At what share of As replaced by P does Al4SbAs3 (Pmm2) have a mean nearest-neighbour distance of 2.509 Å, within 0.004 Å? PBE runs in VASP are used to find out. Runs are possible only at 0, 33.3, 66.7 and 100 %.

The first run, at 66.7 %, gives 2.453 Å. Too low so far. With a single point the direction is unknown, so 0 % is tried next, giving 2.510 Å. That is within the tolerance of the target, so the search ends.